# Which biaxial strain in the (001) plane gives CoPt7 (Fm-3m) the wanted density

I looked for the biaxial strain in the (001) plane at which the density of CoPt7 (Fm-3m) comes to 20.115 g/cm³, within 0.030 g/cm³, using PBEsol in VASP. Settings other than -2, -1, 0, +1 and +2 % cannot be run.

Starting at +2 % gives 19.982 g/cm³. The value so far is too low. Since stretching a crystal usually lowers its density, the next run was +1 %, which gave 20.122 g/cm³.

That is within the tolerance of the target, so the search ends here. Exactly 20.115 g/cm³ would correspond to about +1.05 %, by interpolation between the runs.